## Finding a wanted volume per atom within crystals of space group P6/mmm

The aim was to find which of 11 crystals of space group P6/mmm had a volume per atom of 13.64 Å³, within 0.50 Å³. The volume per atom was calculated for one candidate at a time with PBE in the unnamed plane-wave code. The mean atomic mass of each candidate was already known and is listed below.

| candidate | mean atomic mass (u) |
|---|---|
| ScSi2 | 34 |
| Al3Si2F | 26 |
| BC7 | 12 |
| KCd2Os3 | 139 |
| PtB10 | 28 |
| B6As | 20 |
| Tl2Sn2H5 | 72 |
| PtSe2 | 118 |
| SrZr2O3 | 53 |
| Na3Zn2N | 36 |
| Ge3Sn2 | 91 |

Earlier results for crystals of space group P6/mmm showed that those with a higher mean atomic mass mostly had a larger volume per atom. This trend guided the choice of candidates.

The first calculation, for KCd2Os3, returned 19.82 Å³.

The result lay above the target. The next candidate, Ge3Sn2, had a lower mean atomic mass (91 u) and gave 34.61 Å³.

Against expectation, Ge3Sn2 moved the result away from the target, showing that the mean atomic mass did not account for everything. The search continued. Since the value exceeded the target, BC7 was chosen for its lower mean atomic mass of 12 u. Its result was 12.10 Å³.

A straight line through the two latest results set the target near a mean atomic mass of 17 u, so B6As, at 20 u, was calculated next. It gave 13.70 Å³.

This was the crystal sought, and the search for 13.64 Å³ ended after four runs.